Looking for the strain along [110] under uniaxial stress that gives ScInN2 (P4/mmm) a transverse strain of -0.12 % (within 0.03 %). Using LDA in CP2K 2026.2. We can compute at -1, -0.5, +0.5 and +1 % and at no other settings.

First calculation at +1 % gives -0.27 %. Value too low at this point. A crystal that is stretched in one direction usually shrinks across it, so we try +0.5 % next. The run gives -0.14 %. Close enough to -0.12 %. Search done after two runs.